**A crystal with the wanted mean nearest-neighbour distance among crystals that contain tungsten**

Question: which of 10 crystals that contain tungsten reaches a mean nearest-neighbour distance of 1.9113 Å, to within 0.0300 Å? Candidates are run one after another with SOGGA in VASP 6.6.1.

For each candidate, the mean atomic mass is already available:

| candidate | mean atomic mass (u) |
|---|---|
| Pt3Ru3W2 (P-6m2) | 157.02 |
| WO3 (ReO3 type) | 57.96 |
| AlWSe3S (Amm2) | 79.97 |
| AlWSe4 (Cmmm) | 87.78 |
| CuWO4 (P-1) | 51.90 |
| Nb5Co4W (P4/mmm) | 88.41 |
| Al3Ru3W2 (P-6m2) | 93.98 |
| WMo3 (Fm-3m) | 117.92 |
| Ir3Ru3W2 (P-6m2) | 155.94 |
| W3SiO8 (Immm) | 58.97 |

For crystals that contain tungsten, earlier results point to a rule: a higher mean atomic mass usually means a larger mean nearest-neighbour distance. That guides the choice of candidates.

We start with Al3Ru3W2, which gives 2.6534 Å. The result is above the target, so the next candidate should have a lower mean atomic mass. WO3, with 57.96 u, comes out at 1.9018 Å. That fits, so the search stops with this crystal.